The question for this part of the work was which of 11 crystals of space group R-3m reaches a phonon-limited resistivity at 300 K of 35.62 μΩ cm, within 1.00 μΩ cm. We answered it with PBEsol calculations in the unnamed code, one candidate after another. Earlier calculations have already given the Drude plasma energy for every candidate, and these values are collected in the following table.

| candidate | Drude plasma energy (eV) |
|---|---|
| Re2W3 | 7.938 |
| WB2 | 6.740 |
| W4Mo | 7.767 |
| ZrTiGe2 | 2.278 |
| Mg2Ni3P | 4.945 |
| LuZrN2 | 6.456 |
| Hf2Al3Pd | 3.603 |
| TaSiC2 | 5.819 |
| Ta2Nb3 | 7.346 |
| Sc | 3.352 |
| RhRu | 9.324 |

Among crystals of space group R-3m, a higher Drude plasma energy has generally gone together with a lower phonon-limited resistivity at 300 K in earlier results, so the search was steered accordingly. We began with LuZrN2 and obtained a phonon-limited resistivity at 300 K of 12.05 μΩ cm. As that fell short of the target, Sc followed, a crystal with a lower Drude plasma energy (3.352 eV), and it gave 57.95 μΩ cm. A linear estimate from the latest two points places the target at a Drude plasma energy of about 4.862 eV, and Mg2Ni3P, whose Drude plasma energy of 4.945 eV is closest among those left, gave 15.33 μΩ cm. The last two results, joined by a straight line, suggest a Drude plasma energy of about 4.187 eV. The nearest remaining candidate is Hf2Al3Pd (3.603 eV), for which we found 35.92 μΩ cm. With this result the sought crystal had been found, and no further candidates were examined.